The change in volume per atom of point defects in crystals that contain arsenic: a targeted search

Which of 15 point defects in crystals that contain arsenic has a change in volume per atom of 3.613 %, within 0.200 %? We answer this by calculating one candidate at a time with PET-OMAD-S in UPET. Previous calculations provide the distance to the site's neighbours of all candidates, and we summarise them in the table that follows.

```json
[
  {"candidate": "AlBAs2", "crystal structure": "P3m1", "defect": "Ge-doped, cell of 36 atoms", "mean distance to neighbours (Å)": 2.396},
  {"candidate": "Ga3AlAs4", "crystal structure": "I222", "defect": "Sn-doped, +0.5% biaxial strain in the (100) plane, cell of 32 atoms", "mean distance to neighbours (Å)": 2.609},
  {"candidate": "GaIn4As5", "crystal structure": "R3m", "defect": "N-doped, cell of 30 atoms", "mean distance to neighbours (Å)": 2.229},
  {"candidate": "Al2Ga2BiAs3", "crystal structure": "Pm", "defect": "P-doped, cell of 32 atoms", "mean distance to neighbours (Å)": 2.414},
  {"candidate": "In6AsN5", "crystal structure": "R3", "defect": "16.7% Ti", "mean distance to neighbours (Å)": 1.960},
  {"candidate": "Ga2AsN", "crystal structure": "R3m", "defect": "Si-doped, cell of 28 atoms", "mean distance to neighbours (Å)": 2.334},
  {"candidate": "B3AsN2", "crystal structure": "P3m1", "defect": "S-doped, cell of 24 atoms", "mean distance to neighbours (Å)": 1.900},
  {"candidate": "Ga3Sb2As", "crystal structure": "P3m1", "defect": "Te-doped, cell of 24 atoms", "mean distance to neighbours (Å)": 2.713},
  {"candidate": "MoSiAs", "crystal structure": "P4/nmm", "defect": "Al-doped, cell of 24 atoms", "mean distance to neighbours (Å)": 2.564},
  {"candidate": "Al7As5P2", "crystal structure": "R3m", "defect": "Sn-doped, cell of 42 atoms", "mean distance to neighbours (Å)": 2.561},
  {"candidate": "AlB2Sb2As", "crystal structure": "P3m1", "defect": "Ge-doped, cell of 24 atoms", "mean distance to neighbours (Å)": 2.047},
  {"candidate": "Al2In4Sb5As", "crystal structure": "P3m1", "defect": "Ge-doped, cell of 36 atoms", "mean distance to neighbours (Å)": 2.542},
  {"candidate": "AlInAs2", "crystal structure": "P-3m1", "defect": "12.5% Sn", "mean distance to neighbours (Å)": 2.955},
  {"candidate": "GaPd5As", "crystal structure": "P4/mmm", "defect": "Cd-doped, cell of 28 atoms", "mean distance to neighbours (Å)": 2.815},
  {"candidate": "InAs", "crystal structure": "rock salt", "defect": "Se-doped, cell of 32 atoms", "mean distance to neighbours (Å)": 2.869}
]
```

The choice is guided by earlier results for point defects in crystals that contain arsenic. In those, crystals with a larger distance to the site's neighbours mostly show a larger change in volume per atom.

For Sn-doped Al7As5P2, the first candidate, the change in volume per atom is 0.972 %.

Too low. The next candidate should have a larger distance to the site's neighbours, so we take AlInAs2 with 12.5% Sn, whose distance to the site's neighbours is 2.955 Å. Result: 3.638 %.

That meets the target of 3.613 %, so the search stops with this crystal.